Reaching a set mean nearest-neighbour distance in ZnS (wurtzite) by changing the shear strain between [1-100] and [0001]

For ZnS (wurtzite), which shear strain between [1-100] and [0001] brings the mean nearest-neighbour distance to 2.3327 Å, within 0.0006 Å? We calculate it with HISS, using the unnamed code. Any run has to use one of 0, +2.25, +4.5 and +6.75 %. Settings in between are not available.

The first calculation is at +4.5 %, and it gives 2.3281 Å.

This is below the target, and one run is not enough to know which way to move. At 0 % the result is 2.3338 Å.

The runs at 0 % and +4.5 % enclose the target. A run at +2.25 %, between them, gives 2.3308 Å.

The target 2.3327 Å falls between the results for 0 % and +2.25 %, which sit next to each other in the list of settings. Both miss the tolerance. The best we can do is 0 %, with 2.3338 Å. Interpolating linearly, the target would be hit at about +0.8 %.